Searching among crystals that contain antimony for a chosen basal-plane lattice thermal conductivity at 300 K

Here we search 9 crystals that contain antimony for a basal-plane lattice thermal conductivity at 300 K of 24.60 W/(m K), allowing 0.90 W/(m K). The calculations use PBEsol in VASP 6.6.1 and treat one candidate at a time.

Earlier calculations provide the transverse speed of sound of every candidate, which we collect here.

```
candidate    structure  transverse speed of sound (km/s)
Al3SbP2           P3m1                             3.431
BaCa2Sb2         P-3m1                             2.070
Al4Sb3As          P3m1                             2.675
NaLi2LaSb2       P-3m1                             2.612
LiMgSb          P6_3mc                             2.166
Ca3Sb2           P-3m1                             2.096
AlGaSbAs           R3m                             2.634
NaMgSb          P4/nmm                             2.168
Al2GaIn2Sb5        R3m                             2.190
```

In earlier results for crystals that contain antimony, crystals whose transverse speed of sound is higher mostly have a basal-plane lattice thermal conductivity at 300 K that is higher. This gives us a reasonable order in which to try the candidates.

For LiMgSb, the first crystal we calculate, the basal-plane lattice thermal conductivity at 300 K is 2.73 W/(m K). We are below the target, and a crystal with a higher transverse speed of sound comes next: Al4Sb3As, at 2.675 km/s. Its result is 24.59 W/(m K). Al4Sb3As meets the target with 24.59 W/(m K), against 24.60 W/(m K), after two runs.